What biaxial strain in the (001) plane gives Al2GaN3 (Cmc2_1) the wanted minimum direct gap

Target for Al2GaN3 (Cmc2_1): a minimum direct gap of 3.39 eV, within 0.01 eV. I vary the biaxial strain in the (001) plane and calculate each setting with PBEsol in Quantum ESPRESSO 7.5. Runs are possible at -2.4, -1.6, -0.8 and 0 % only, so I have to work with those points.

At 0 % the first run gives 3.28 eV.

Result of the first run too low, and that run used the extreme setting at its end of the range. So I can only move one way. -0.8 % gives 3.33 eV.

Taking the last two points as a straight line puts the target at roughly -1.76 %, so I go to -1.6 %, the nearest setting. It gives 3.37 eV.

Right direction, too small a step. Next run at -2.4 %: 3.39 eV.

The result matches the target of 3.39 eV closely enough, so I end the search.